This example shows how to search for the share of Se replaced by Br that brings the lattice parameter a of TeSe5 (P1) to 4.289 Å, within 0.010 Å. Each run is a PBEsol calculation in VASP. Only the following settings are available for the runs: 0, 4, 10 and 20 %.

Starting at 0 %, we obtain 4.088 Å. As the first run was made at an end of the range and fell short, there is just one direction left to explore. Trying 4 % gives 4.103 Å. We are getting closer, but not yet there. Going further, to 10 %, gives 4.138 Å. Since the last step did not go far enough, we carry on in the same direction to 20 % and obtain 4.292 Å. That falls within the tolerance, and the search is complete.